At which biaxial strain in the (001) plane does the volume per atom of Si5SnC2 (Cm) come to 15.99 Å³, within 0.04 Å³? We answered this with MACE-MPA-0 calculations in MACE 0.3.16. Only -3, -1.5, 0, +1.5 and +3 % are available as settings for the runs.

A first calculation at 0 % yields 16.44 Å³.
The current result is too high. Because stretching a crystal usually gives it more volume, the search moved to -3 %, which gave 16.02 Å³.
This meets the target within the tolerance. The search required two runs.